We want to find the share of V replaced by Nb at which V (bcc) has a mean nearest-neighbour distance of 2.5969 Å, allowing a tolerance of 0.0100 Å. The calculations use PBE in VASP. The available settings for this search are 0, 25, 50, 75 and 100 %, so the answer has to be taken from these alone.

The initial setting is 75 %, and it gives 2.8058 Å. The value is above the target. Since one run alone does not indicate the direction, we try 50 %, which gives 2.7402 Å. Going further in the same direction, to 25 %, gives 2.6705 Å. That moved in the right direction, though not far enough. Continuing to 0 % gives 2.5958 Å. The result is close enough to the target of 2.5969 Å, and the search stops after four runs.

The runs are gathered below in the order they were performed.

```
share replaced (%)  mean nearest-neighbour distance (Å)
75                                               2.8058
50                                               2.7402
25                                               2.6705
0                                                2.5958
```